# Searching crystals that contain fluorine for a chosen band gap

Which of these 12 crystals that contain fluorine reaches a band gap of 9.6 eV? A miss of up to 0.2 eV is allowed. We compute the band gap of one candidate after another, using TPSS in Quantum ESPRESSO 7.5. The structures were relaxed beforehand with r2SCAN.

The mean atomic mass of each candidate is known in advance. Here it is.

| candidate | mean atomic mass (u) |
|---|---|
| Sr4Cl5F3 (P-43m) | 49 |
| BaSrCl2F2 (Imma) | 56 |
| HgF2 (fluorite) | 80 |
| Al2Cl3F3 (Fmmm) | 27 |
| RbKZrF6 (P-3m1) | 37 |
| MgF2 (fluorite) | 21 |
| CdF2 (P6_222) | 50 |
| NaAgF2 (P3m1) | 42 |
| LiF (rock salt) | 13 |
| BeF2 (fluorite) | 16 |
| CdF2 (fluorite) | 50 |
| CsRbZrF6 (P-3m1) | 47 |

We use a rule from earlier results for crystals that contain fluorine. A higher mean atomic mass usually comes with a smaller band gap. This guides the choice.

Start with RbKZrF6. The calculated band gap is 7.2 eV. The result is below the target. We move to MgF2, with a lower mean atomic mass of 21 u. Its result is 6.9 eV. The result for MgF2 moved away from the target, against the rule of thumb. So the mean atomic mass is not all that counts. We carry on. A lower mean atomic mass should bring the value up. So we try LiF, at 13 u. The result is 9.7 eV. That matches 9.6 eV. The search ends after three runs.